Looking among crystals that contain titanium for one with the wanted mean nearest-neighbour distance

The task is to pick out, from 13 crystals that contain titanium, a crystal whose mean nearest-neighbour distance is 2.8158 Å within 0.0300 Å. Each candidate is calculated in turn with PET-OMat-S, using UPET 0.3.1. For every candidate the mean atomic mass is already available, as shown in the following table.

| candidate | mean atomic mass (u) |
|---|---|
| Ti3Nb5C4 (P3m1) | 54.68 |
| TiNbO4 (Pc) | 34.13 |
| TiRuBi2O6 (R-3) | 66.29 |
| Ti3Se4 (P6_3/m) | 65.64 |
| TiAu2 (I4/mmm) | 147.27 |
| LaTiO3 (R-3) | 46.95 |
| Hf2Ti3C2N3 (R3m) | 56.66 |
| TiNb2MoN4 (P3m1) | 48.21 |
| TiTaNb2Rh4 (Amm2) | 103.28 |
| Hf3TiN4 (R-3m) | 79.92 |
| Ti3AlC2 (P6_3/mmc) | 32.43 |
| SrLa2TiO6 (R32) | 50.93 |
| HfTiSi8C10 (Cm) | 28.56 |

Earlier results for crystals that contain titanium show that those with a higher mean atomic mass mostly have a larger mean nearest-neighbour distance, so I used that to guide the choice.

The first calculation, for TiNb2MoN4, gave 2.1908 Å.

Since the result is below the target, I moved to a higher mean atomic mass and took TiAu2 (147.27 u), which gave 2.8137 Å.

Since that is close enough to 2.8158 Å, this crystal is the one the search was meant to find, and the search ends after two runs.